An electronic permittivity of 2.82, to within 0.20, is sought among 9 crystals of four elements. Each candidate in turn is calculated with PBE in VASP.

The table below gives the band gap of each candidate, taken from earlier calculations.

```
candidate   structure  band gap (eV)
K2MgZnF6        Fm-3m            5.5
RbScPBr           R3m            2.1
Mg2ZnCdSe4      P-42m            1.6
LaTiSbO6         P312            2.8
AlGaIn2O6       P-6m2            1.6
YScInN3          P3m1            1.2
MgZnSiO4         Imma            3.0
La2BeP2Te       P-6m2            1.4
LiCNO             R3m            4.8
```

In earlier results for crystals of four elements, a lower electronic permittivity was mostly found where the band gap was larger. This relation, limited to crystals of four elements, is used to select candidates. The search starts with La2BeP2Te, which gives 7.88. Too high, so the search moves to a larger band gap. LiCNO, at 4.8 eV, yields 2.48. This is too low, so the next candidate has a smaller band gap: MgZnSiO4, with 3.0 eV. It gives 3.51. Summary of the unsuccessful search: according to the rule used and the results to date, the required band gap lies between 3.0 eV and 4.8 eV. No candidate left untried falls in that range. Closest value: 2.48, obtained for LiCNO.